The search here runs through 10 crystals that contain phosphorus, looking for a density of 6.39 g/cm³ within 0.10 g/cm³. Each candidate is calculated in turn with PBEsol, using SIESTA.

For every candidate, the mean atomic mass is known in advance, as follows.

\begin{tabular}{lrr}
\hline
candidate & structure & mean atomic mass (u) \\
\hline
AlIn6As2P5 & R3m & 72.9 \\
K5SrCaP3 & I-4m2 & 41.6 \\
GaInAsP & Pmm2 & 72.6 \\
LiLaPbP2 & Pmmm & 83.0 \\
GaIn3P4 & P-43m & 67.3 \\
CuAsPI & Pmm2 & 74.1 \\
HfVP2 & Imm2 & 72.8 \\
Ga3SbP2 & I-4m2 & 65.5 \\
Au3Bi2PS6 & P-3m1 & 102.7 \\
Ga4As2PN & P-42m & 59.2 \\
\hline
\end{tabular}

Guided by earlier results for crystals that contain phosphorus, the search relies on the finding that those with a higher mean atomic mass mostly show a higher density.

Starting with Ga4As2PN, the calculation gives 5.14 g/cm³. Since the value is below the target, GaIn3P4 follows, its mean atomic mass of 67.3 u being higher. It returns 4.57 g/cm³. The rule of thumb fails for GaIn3P4, whose result moves away from the target. Something besides mean atomic mass matters, so more candidates follow. To bring the value up, a crystal with a higher mean atomic mass is chosen: LiLaPbP2, at 83.0 u. It gives 6.37 g/cm³. This is the crystal the search was looking for, found after three runs.